The task: find which of 13 crystals of the Cu3Au type reaches a Drude plasma energy of 7.05 eV, within 0.10 eV, calculating one candidate at a time with PBEsol in the unnamed plane-wave code.

The table lists the Fermi velocity of each candidate from earlier calculations.

```
candidate,mean Fermi velocity (×10⁵ m/s)
ScZr3,3.54
LiAl3,11.50
ZrRu3,4.66
HfAl3,8.19
MgPd3,3.29
ZrIr3,5.25
CuMo3,6.25
TaIr3,6.11
Cu3Au,8.47
NbRh3,5.36
TaPt3,2.57
Zr3Hf,4.63
Pt3Sn,3.16
```

The choice is guided by earlier results for crystals of the Cu3Au type: where the Fermi velocity is higher, the Drude plasma energy is mostly higher as well. The first result, for NbRh3, is 5.69 eV. That is too low, so a crystal with a higher Fermi velocity comes next: HfAl3, with 8.19 ×10⁵ m/s. It gives 7.29 eV. The value is too high, so CuMo3 is tried next for its lower Fermi velocity of 6.25 ×10⁵ m/s. It gives 6.93 eV. Of all three runs, the one closest to the goal was that of CuMo3, at 6.93 eV. By the results so far and the guiding rule, the crystal sought should have a Fermi velocity between 6.25 ×10⁵ m/s and 8.19 ×10⁵ m/s, yet no candidate still untried lies there, and the search ends.